**Finding a target band gap among crystals of space group P6_3**

One candidate at a time, the band gap of 10 crystals of space group P6_3 is calculated with r2SCAN in VASP 6.6.1 until one comes to 5.88 eV, within 0.10 eV. Before these calculations, all structures were relaxed with PBE. Known values of mean atomic mass for the candidates:

```
candidate,mean atomic mass (u)
CsLiSO4,33.70
RbAlSiO4,29.22
GaI3O9,45.72
LiAgSO4,30.12
SiGeO4,27.45
NaLiSO4,18.00
AlI3O9,42.44
KLiSO4,20.30
RbInSiO4,41.77
RbLiSO4,26.92
```

Among crystals of space group P6_3, a higher mean atomic mass mostly goes with a smaller band gap, according to earlier results. The search uses this.

1. The search starts with AlI3O9, which gives 3.73 eV.
2. The value is below the target, so RbLiSO4 comes next. Its mean atomic mass, 26.92 u, is lower, and its result is 5.93 eV.

This is the crystal sought, and the search ends.